PBE calculations in CP2K are used to find the biaxial strain in its plane at which WMoS4 (single layer) has a minimum direct gap of 1.346 eV, to within 0.020 eV. The available settings are 0, +1, +2 and +4 %, and no runs can be made at other values.

Run 1 at 0 % yields 1.727 eV. The first run used a setting at one end of the available range, and its value came out too high. Only settings on one side remain, so the next run uses +2 %. It gives 1.522 eV.

The last two points put the target near +3.7 % on a straight line. Run at +4 %, the nearest available, gives 1.347 eV. This meets the target: +4 %, with 1.347 eV.